Finding the thickness of a film with (10-10) faces that gives Al3CoNi2 (P-3m1) a chosen mean nearest-neighbour distance

For Al3CoNi2 (P-3m1), we look for the thickness of a film with (10-10) faces at which the mean nearest-neighbour distance equals 2.377 Å within 0.003 Å. Each run uses PBEsol in GPAW. We can run the calculation only at 3.5, 7, 10.5 and 14 Å.

The search opens with a run at 14 Å. It yields 2.417 Å.
With the first run at the outermost setting and its value too high, all remaining settings lie on a single side. The calculation therefore continues with 10.5 Å, which yields 2.408 Å.
The last step goes the right way but not far enough, so we move on to 7 Å. It gives 2.378 Å.
This lies within the tolerance, and the search ends after three runs.